This search looks among 9 crystals that contain tantalum for one whose formation energy equals −0.140 eV/atom, within 0.010 eV/atom. Candidates are calculated one after the other with LDA in GPAW.

For each candidate, the mean nearest-neighbour distance is already known from previous calculations and is listed below.

```json
[
  {"candidate": "TaWSi2Ge2 (Amm2)", "mean nearest-neighbour distance (Å)": 2.6528},
  {"candidate": "TaSi (CsCl type)", "mean nearest-neighbour distance (Å)": 2.6882},
  {"candidate": "Ca2ScTaO6 (P4/mmm)", "mean nearest-neighbour distance (Å)": 2.0782},
  {"candidate": "HfTaGe2 (P4/mmm)", "mean nearest-neighbour distance (Å)": 2.6143},
  {"candidate": "TiTaSi2 (Cmmm)", "mean nearest-neighbour distance (Å)": 2.5419},
  {"candidate": "ZrTaC2 (P-6m2)", "mean nearest-neighbour distance (Å)": 2.2665},
  {"candidate": "Ta3WC4 (C2/c)", "mean nearest-neighbour distance (Å)": 2.1774},
  {"candidate": "TaGaNi2 (Heusler)", "mean nearest-neighbour distance (Å)": 2.5352},
  {"candidate": "TaMnAlIr (F-43m)", "mean nearest-neighbour distance (Å)": 2.6025}
]
```

The choice of candidates is guided by earlier results for crystals that contain tantalum: there, a larger mean nearest-neighbour distance mostly comes with a higher formation energy. Starting with TaMnAlIr, the calculated formation energy is −0.581 eV/atom. The last result falls short of the target, so TaSi is calculated next, with a larger mean nearest-neighbour distance of 2.6882 Å. It gives −0.141 eV/atom. This value matches −0.140 eV/atom within the tolerance, so this crystal is the one that was looked for.